## Matching a required mean nearest-neighbour distance of Al6CuIr (P-6m2) through the pressure

The aim of this part was to find the pressure at which the mean nearest-neighbour distance of Al6CuIr (P-6m2) reached 2.4957 Å, within 0.0020 Å. To answer this, calculations were run with PBE in Quantum ESPRESSO. The only settings at which runs could be carried out were 0, 1.5, 3 and 6 GPa.

A first run was made at 6 GPa. It gave 2.4668 Å. At this point the value was too low. From physics, pressure usually brings the atoms closer together. Following this, 3 GPa was run next and gave 2.4852 Å. A straight line through the last two runs reached the target at about 1.3 GPa. The nearest available setting was 1.5 GPa, which gave 2.4966 Å. This result was close enough to the target of 2.4957 Å, and the search was stopped after three runs.